### Search over strain along [001] under uniaxial stress for a target mean nearest-neighbour distance in Sr2NbAlO6 (P4/mmm)

The following runs, performed with r2SCAN in VASP, seek the strain along [001] under uniaxial stress that brings the mean nearest-neighbour distance of Sr2NbAlO6 (P4/mmm) to 2.0671 Å, with a tolerance of 0.0010 Å. Calculations are available only at the following settings: -2, -1, 0, +1 and +2 %.

Starting at 0 %, the value obtained is 2.0835 Å. So far the result is too high. It is known that stretching a crystal usually moves its atoms apart. The search therefore moves to −1 %, which yields 2.0752 Å. Linear estimation from the two latest results suggests a setting of about −2.0 %. The nearest one available, −2 %, returns 2.0670 Å. The deviation from the target is within the tolerance, and the search stops here.